Among 9 films that contain iron, the aim is to find a crystal with a maximum atomic spin moment of 0.4 μB, within 0.1 μB. Each candidate is calculated in turn, using PBE in VASP. As a starting point, the workflow draws on earlier calculations of the mean nearest-neighbour distance, listed here for every candidate.

```
candidate        crystal structure                     film  mean nearest-neighbour distance (Å)
FeAu4(311)                       –  12 Å, Fe at the surface                                 2.74
FePd(11-20)                   R-3m                    4.1 Å                                 2.53
FeNi(110)                        –   9 Å, Fe at the surface                                 2.48
FeCo2Pd(110)                  P4mm                    5.6 Å                                 2.45
Fe2Co3Ni3(111)                   –   8 Å, Co at the surface                                 2.45
VFeCoSi(110)                 F-43m                    4.0 Å                                 2.28
FeMoGe2(001)                  P2_1                    9.8 Å                                 2.40
ZnAl3FeNi3(110)               P4mm                   10.3 Å                                 2.46
FePd3(111)              Cu3Au type                    4.5 Å                                 2.58
```

The choice is guided by earlier results for films that contain iron, where the maximum atomic spin moment is mostly larger when the mean nearest-neighbour distance is larger.

For FeNi(110), the first crystal calculated, the maximum atomic spin moment is 3.0 μB. Since the result lies above the target, a crystal with a smaller mean nearest-neighbour distance is taken next: VFeCoSi(110), at 2.28 Å, which gives 0.4 μB. This crystal satisfies the target within the tolerance, which ends the search after two runs.